## Finding the share of Te replaced by Se that gives GeSn2Te4 (C2/m) a chosen density

The question is which share of Te replaced by Se gives GeSn2Te4 (C2/m) a density of 6.54 g/cm³, with a tolerance of 0.03 g/cm³. Runs with PET-OMAD-S in UPET 0.3.1 settle it. The calculations cover only the settings 0, 25, 50, 75 and 100 %.

A first calculation at 50 % returns 6.26 g/cm³.

We are below the target but cannot yet tell which way to move, so we calculate at 75 % as well. This gives 6.14 g/cm³.

Moving the wrong way on the last step, we switch to 0 %, on the other side, and find 6.54 g/cm³.

Here the result reaches the target of 6.54 g/cm³ within the tolerance, and the search ends.